The search looks among 10 crystals that contain cadmium for one with a mean nearest-neighbour distance of 2.800 Å, within 0.020 Å. Each candidate is calculated in turn with PBEsol in GPAW.

The mean atomic mass is already available for each candidate. It is shown in the table.

| candidate | mean atomic mass (u) |
|---|---|
| Lu4CdNi (F-43m) | 145.2 |
| CdTe (P6_3mc) | 120.0 |
| Sr3CdSiGe4 (Cm) | 77.1 |
| Mg2CdGe3O6 (Cm) | 39.6 |
| Zn2Cd2SeS3 (P3m1) | 66.3 |
| CdPbSeS (Pmm2) | 107.7 |
| ZnCd2Pd (Pmm2) | 99.2 |
| CaCd2P2 (P-3m1) | 65.4 |
| ZnCd3Se2S2 (Cmm2) | 78.1 |
| CdAuSn8 (C222) | 125.9 |

Among crystals that contain cadmium, a higher mean atomic mass mostly goes with a larger mean nearest-neighbour distance, according to earlier results. The search made use of this. First, ZnCd3Se2S2 is tried. It gives a mean nearest-neighbour distance of 2.442 Å. This lies below the target. A higher mean atomic mass is needed. CdTe has 120.0 u and gives 2.800 Å. The crystal meets the condition. The search took two runs.